Finding the biaxial strain in the (001) plane that gives Ti2TaNi2PdGe3 (Amm2) a wanted density

The task: find the biaxial strain in the (001) plane at which Ti2TaNi2PdGe3 (Amm2) has a density of 9.402 g/cm³, to within 0.020 g/cm³. Each run is a PBEsol calculation in VASP. Only the settings -1.5, -0.75, 0, +0.75 and +1.5 % are available for runs.

We start at 0 % and get 9.332 g/cm³. The current value is too low. Since stretching a crystal usually lowers its density, we choose -1.5 %, and the result is 9.484 g/cm³. From the last two runs, a linear estimate puts the target at about -0.69 %. At -0.75 %, the nearest available setting, the result is 9.406 g/cm³. That is close enough to 9.402 g/cm³, so we stop.